# Selecting from crystals that contain caesium by band gap

We search 12 crystals that contain caesium for a band gap of 3.156 eV, within 0.200 eV, calculating one candidate at a time with PBE in SIESTA.

We begin from the formation energies obtained in earlier calculations, shown for each candidate in the table that follows.

| candidate | structure | formation energy (eV/atom) |
|---|---|---|
| Cs2TiAgF6 | Fm-3m | -2.871 |
| CsMn2P2 | I4/mmm | -0.547 |
| CsRbZrCl6 | F-43m | -2.230 |
| Cs3RbCl4 | Cmmm | -2.250 |
| Cs4ICl3 | Im-3m | -2.154 |
| Cs2AgSbI6 | Fm-3m | -1.114 |
| Cs2Mo | Pnma | 1.455 |
| Cs2CdPbCl6 | P4/mmm | -1.699 |
| Cs4BaBr6 | R-3c | -2.203 |
| Cs2Cd3SeN2 | P6/mmm | 0.025 |
| Cs2Y2Cd2TeSe5 | Amm2 | -1.426 |
| CsRbNa4B2O6 | Pmm2 | -2.087 |

Within crystals that contain caesium, those with a higher formation energy have in earlier results mostly shown a smaller band gap, so the formation energy serves as a guide when choosing among the candidates.

Cs2Mo is calculated first, and its band gap is 0.000 eV. Since the result is below the target, we turn to a crystal with a lower formation energy, namely CsMn2P2 (-0.547 eV/atom). It gives 0.000 eV. As this falls short, the next choice is CsRbZrCl6, whose formation energy of -2.230 eV/atom is lower, and its result is 3.587 eV. On a straight line through the last two points, the target corresponds to a formation energy of about -2.028 eV/atom. We therefore take CsRbNa4B2O6, whose formation energy of -2.087 eV/atom is the closest left, and obtain 3.085 eV. This crystal satisfies the target of 3.156 eV, which ends the search.